Target: a mean nearest-neighbour distance of 2.2413 Å, within 0.0100 Å, among 8 crystals of four elements. Each candidate is calculated separately with SevenNet-0 in SevenNet 0.13.0. The mean atomic mass of each candidate is already known:

\begin{tabular}{lrr}
\hline
candidate & structure & mean atomic mass (u) \\
\hline
Sr2ZrNbO6 & I4/m & 46 \\
TaNb3CN3 & P3m1 & 64 \\
Ru2SnPb3O9 & P4/mmm & 72 \\
AlAsN2O & Cc & 29 \\
ScIn2Cu3O6 & C2/m & 47 \\
LiYRhSb & F-43m & 80 \\
Sr2RuSnO6 & I4/m & 49 \\
YAlIn2N4 & Cmmm & 50 \\
\hline
\end{tabular}

Earlier results for crystals of four elements show that those with a higher mean atomic mass mostly have a larger mean nearest-neighbour distance. This guides the choice of candidates.

Sr2RuSnO6 is taken first. Result: 2.1459 Å. Too low. Moving to a higher mean atomic mass, YAlIn2N4 (50 u) is calculated next and gives 2.2428 Å. This is within the tolerance of the target, so this crystal is the one sought.